Finding the uniaxial strain along z that gives TiO2 (anatase) the wanted volume per atom

Our question is this: which uniaxial strain along z brings the volume per atom of TiO2 (anatase) to 10.89 Å³, to within 0.02 Å³? To find out, we run calculations with LDA in the unnamed code. Only the settings -3, -2.4, -1.8, -1.2, -0.6 and 0 % can be used for the runs, so we have to pick from this list.

Our first run is at 0 %. It gives 11.02 Å³. The value so far is too high. Since stretching a crystal usually gives it more volume, the next run uses -1.2 %, and it gives 10.89 Å³. This falls within the tolerance, so the search is finished.